## Screening crystals that contain boron for a target density

Calculations with PBE in the unnamed plane-wave code, one candidate at a time, are used to find which of 11 crystals that contain boron has a density of 7.41 g/cm³, allowing 0.30 g/cm³. For every candidate, the mean atomic mass is known in advance and given in the following table.

| candidate | structure | mean atomic mass (u) |
|---|---|---|
| MgB2H | P6/mmm | 11.7 |
| Al3B2P | P6/mmm | 22.3 |
| Ga6In3BP10 | P1 | 54.2 |
| Re2B | Pnnm | 127.7 |
| Si2B3 | P4/mbm | 17.7 |
| SrPd2B3 | Cmmm | 55.5 |
| Hf2TiB2 | P6/mmm | 85.3 |
| BP2 | I-42d | 24.3 |
| Si4BN3 | P3m1 | 20.6 |
| ZrB3Se2 | R-3m | 46.9 |
| Nb3B5 | P4mm | 41.6 |

Among crystals that contain boron, the mean atomic mass and the density tend to rise together in earlier results, so a higher mean atomic mass points to a higher density. This helps decide where to look. The calculation begins with Ga6In3BP10 and returns 4.23 g/cm³. That is too low, so the next candidate should have a higher mean atomic mass: Hf2TiB2, with 85.3 u. It gives 8.72 g/cm³. Being too high, the result points towards a lower mean atomic mass, so SrPd2B3 is tried next. Its mean atomic mass is 55.5 u, and it yields 7.31 g/cm³. The result sits close enough to the target to settle the matter, and the search ends with this crystal after three runs.